# Tuning the volume per atom of Al2GaInO6 (R3) by strain along [0001] under uniaxial stress

Target: a volume per atom of 9.936 Å³ for Al2GaInO6 (R3), within 0.010 Å³. Calculations with PET-OMAD-S in UPET 0.3.1 search over strain along [0001] under uniaxial stress. Only the settings -2, -1, 0, +1 and +2 % are available for runs.

The first run, at -2 %, gives 9.713 Å³. Because stretching a crystal usually gives it more volume, a value that is too low points to 0 %. That setting gives 9.824 Å³. A straight line through the last two runs reaches the target at about +2.0 %. The nearest available setting, +2 %, gives 9.937 Å³. The result lies within tolerance, and the search is complete after three runs.